## The strain along [100] under uniaxial stress at which AlInAsP (Pmm2) reaches the uniaxial stress I was after

Using PET-MAD-S 1.6 in UPET 0.3.1, I looked for the strain along [100] under uniaxial stress at which the uniaxial stress of AlInAsP (Pmm2) equals 0.87 GPa to within 0.20 GPa. Only the following settings could be computed: -2, -1, +1 and +2 %.

I started at -1 % and got -1.01 GPa.

So far the value was too low. It is well established that more stretching needs more tensile stress, so the next setting to try was +2 %, and it gave 1.72 GPa.

A straight line through the last two runs reaches the target at about +1.1 %. The nearest setting available is +1 %, and it gives 0.83 GPa.

This falls within the tolerance, and I stopped there.

For completeness, here are all the runs described above, in the order I made them.

```
strain (%),uniaxial stress (GPa)
-1,-1.01
2,1.72
1,0.83
```